Among 10 crystals of space group P2, one with a formation energy of -0.48 eV/atom within 0.02 eV/atom is sought. Candidates are calculated one after the other with PET-OMat-S using UPET 0.3.1. The mean nearest-neighbour distance of each candidate is known from earlier calculations and is listed in the following table.

| candidate | mean nearest-neighbour distance (Å) |
|---|---|
| Sr2Al5Ga3 | 2.7782 |
| Mg3ZnBe2Cd2S8 | 2.3102 |
| Cd6TeSe3S2 | 2.6655 |
| TaNbWSi6 | 2.5669 |
| Hg6TeSe3S2 | 2.5185 |
| Ti2Al5Ag | 2.7722 |
| CrMoBi4 | 2.8197 |
| WMoSi4 | 2.5668 |
| HfMn3Fe3Si6 | 2.4206 |
| Zn6TeSe3S2 | 2.4643 |

Earlier results for crystals of space group P2 show that those with a larger mean nearest-neighbour distance mostly also have a higher formation energy. This tendency guides the choice of candidates here.

For Mg3ZnBe2Cd2S8, the first crystal considered, the formation energy comes out as -1.02 eV/atom.

This value is too low, so a crystal with a larger mean nearest-neighbour distance is considered next: TaNbWSi6, whose mean nearest-neighbour distance is 2.5669 Å. It gives -0.43 eV/atom.

Linear estimation from the two latest results indicates a mean nearest-neighbour distance of about 2.5451 Å. Of those remaining, WMoSi4 (2.5668 Å) is the nearest, and it gives -0.36 eV/atom.

The result for WMoSi4 moved away from the target, contrary to the rule of thumb, which shows that the mean nearest-neighbour distance is not the only factor. Since the result exceeds the target, the next candidate is chosen with a smaller mean nearest-neighbour distance. This is Hg6TeSe3S2, with a mean nearest-neighbour distance of 2.5185 Å, and its calculation yields -0.11 eV/atom.

This departs from the rule of thumb: the result for Hg6TeSe3S2 lies further from the target, so factors other than the mean nearest-neighbour distance must also play a part. To lower the result, a candidate with a smaller mean nearest-neighbour distance is selected, namely HfMn3Fe3Si6 (2.4206 Å). It yields -0.50 eV/atom.

The deviation from the target lies within the tolerance. This crystal is accordingly the one sought, found after five runs.